To find the biaxial strain in the (0001) plane for which the in-plane stress of LuNbSe4 (P-6m2) equals 1.13 GPa within 0.10 GPa, we run a series of PBE+D3(BJ) calculations in the unnamed plane-wave code. We can run calculations at -1, -0.5, +0.5 and +1 %, and at no other settings.

At +0.5 %, the starting point, the result is 0.61 GPa.

It is well established that more stretching needs more tensile stress. With the current value too low, the sensible next choice is +1 %, and it yields 1.17 GPa.

The result falls within the tolerance, which completes the search in two runs.

If we interpolate between the runs, the point where the result equals 1.13 GPa lies near +0.964 %.